# Finding the biaxial strain in the (001) plane that gives Co2RhRu (Cmmm) a chosen density

The task is to find the biaxial strain in the (001) plane at which the density of Co2RhRu (Cmmm) reaches 11.131 g/cm³, within 0.020 g/cm³. We answer this with PBEsol calculations in SIESTA 5.4.2. The available settings are -0.8, 0, +0.8 and +1.6 %. Calculations at any other setting cannot be requested.

The search begins with a run at 0 %, which gives 11.256 g/cm³. The next run uses +0.8 %. It was chosen because the value so far is too high and because stretching a crystal usually lowers its density. The result is 11.131 g/cm³. The result is within the tolerance, which ends the search.